The following runs, performed with AM05 in VASP, seek the biaxial strain in the (0001) plane that brings the minimum direct gap of GaBPN (P3m1) to 0.372 eV, with a tolerance of 0.010 eV. Calculations are available only at the following settings: 0, +1.2, +2.4 and +3.6 %.

At 0 %, the initial calculation yields 0.483 eV.

At the extreme setting used first, the value was too high. This leaves only the settings on one side to be tried. The run at +1.2 % gives 0.434 eV.

A linear estimate based on the last two results places the target near +2.7 %. The closest setting that can be used is +2.4 %, and it yields 0.366 eV.

The deviation from the target is within the tolerance, and the search stops here.